This search looks for the thickness of a hydrogen-capped film with (110) faces that brings the minimum direct gap of SiC (zinc blende) to 3.3 eV, with a tolerance of 0.1 eV, using r2SCAN calculations run in GPAW. The calculations are restricted to the following settings: 4.6, 6.2, 7.7 and 9.2 Å.

Starting at 6.2 Å, we obtain 2.9 eV. This is too low, and a single run does not show which way to go. A second run at 7.7 Å gives 2.6 eV. The last step went the wrong way, so the next run is at 4.6 Å, on the other side. It gives 3.3 eV. This is within the tolerance, and the search ends with three runs in total.